# Searching crystals of three elements for a target Debye temperature

We calculate the Debye temperature of 12 crystals of three elements one by one with SevenNet-l3i5+D3(BJ) in SevenNet until one reaches 309.1 K within 20.0 K.

For all candidates, the mean atomic mass is known in advance, as the following table shows.

| candidate | structure | mean atomic mass (u) |
|---|---|---|
| Sc4GaN5 | R-3m | 32 |
| ScInO3 | R3m | 42 |
| Ga2InAs3 | P6_3mc | 80 |
| ZrHfO4 | Cmmm | 56 |
| GaInP2 | P3m1 | 62 |
| Al4GeO8 | C2/m | 24 |
| Mg4ZnO5 | R-3m | 24 |
| Si2SnO6 | C2 | 30 |
| Na2SnO2 | P2_12_12_1 | 39 |
| InBN2 | P-4m2 | 38 |
| Zn3Cd2Te5 | R3m | 106 |
| ZrGeO4 | I4_1/amd | 38 |

The choice follows a trend from earlier results for crystals of three elements: where the mean atomic mass is higher, the Debye temperature is mostly lower.

1. The search starts at Si2SnO6, whose Debye temperature is 347.5 K.
2. This is too high, so we turn to a crystal with a higher mean atomic mass: Sc4GaN5, with 32 u, which gives 719.4 K.
3. Contrary to the rule of thumb, Sc4GaN5 takes the result further from the target, which shows that the mean atomic mass is not all that counts. Since the result is too high, the next candidate has a higher mean atomic mass. We choose Ga2InAs3 (80 u) and obtain 246.1 K.
4. To bring the result up, we take a crystal with a lower mean atomic mass, namely GaInP2 at 62 u. Its result is 314.6 K.

The result matches the target within the tolerance, which identifies this crystal as the one sought.